Using PET-OMAD-S in UPET 0.3.1, I calculate the Debye temperature of one candidate at a time until one of 11 crystals of space group Imm2 that contain tin reaches 252.87 K, within 9.00 K.

The mean atomic mass of each candidate is already known and is listed below.

```
candidate   mean atomic mass (u)
Si3Ge4Sn2C                 62.42
Si2Ge3Sn                   65.46
SiSn                       73.40
GeSn2Pb2                  144.89
Si4Ge5Sn                   59.42
Ge4Sn2Pb3C                116.16
Si4Ge4SnC                  53.36
SiGe3Sn2                   80.57
Si5Sn                      43.19
Si3Ge2Sn                   58.04
Si9Sn                      37.15
```

Earlier results on crystals of space group Imm2 that contain tin link a higher mean atomic mass to a lower Debye temperature in most cases, and I rely on that when picking candidates. My first calculation is for Ge4Sn2Pb3C, and it gives 192.25 K. The value falls short of the target, so I move to SiSn, whose mean atomic mass of 73.40 u is lower. The calculation gives 255.84 K. With 255.84 K, SiSn meets the target of 252.87 K, and the search ends after two runs.